Among 9 crystals of space group P31m that contain phosphorus, we looked for a crystal whose effective hole mass came to 0.271 mₑ, to within 0.009 mₑ, running r2SCAN in the unnamed plane-wave code for one candidate at a time.

Earlier calculations had already given us the minimum direct gap of all the candidates. They are listed here.

```
candidate      minimum direct gap (eV)
Al6Sb3As2P                        0.78
GaIn5P6                           1.18
B6Sb5P                            1.29
Al5InP6                           2.57
Ga6PN5                            1.77
AlGa2In3P6                        1.42
Al3In3SbAs3P2                     1.20
Al3Ga2InP6                        2.08
B6PN5                             4.04
```

We relied on a trend from earlier results for crystals of space group P31m that contain phosphorus: a larger minimum direct gap mostly came with a larger effective hole mass.

We picked Al3Ga2InP6 to start with, and it came out at 0.335 mₑ.

It was too high, so we went for a crystal with a smaller minimum direct gap. That was Ga6PN5, at 1.77 eV, and it came out at 0.435 mₑ.

For Ga6PN5 the value went the wrong way, which showed that minimum direct gap did not tell the whole story. The search continued. With the result above the target, we chose Al6Sb3As2P, which had a smaller minimum direct gap at 0.78 eV, and got 0.273 mₑ.

So this was the crystal we had been looking for.